This part of the data set records a search for the shear strain between [0001] and [1-100] that brings the mean nearest-neighbour distance of WN (WC type) to 2.1449 Å, to within 0.0030 Å, using calculations with optB88-vdW in SIESTA 5.4.2. Because runs are possible only at 0, +2.25, +4.5 and +6.75 %, any setting outside this list lies beyond what the data set can address.

The first run, at +2.25 %, gives 2.1867 Å. Being too high, this first value calls for a second run to find the direction. At 0 % the result is 2.2100 Å.

From a straight line through the previous two points, the target should lie at about +6.3 %. The run at +6.75 %, the closest setting available, returns 2.1438 Å. This is within the tolerance of the target, so the search ended here after three runs.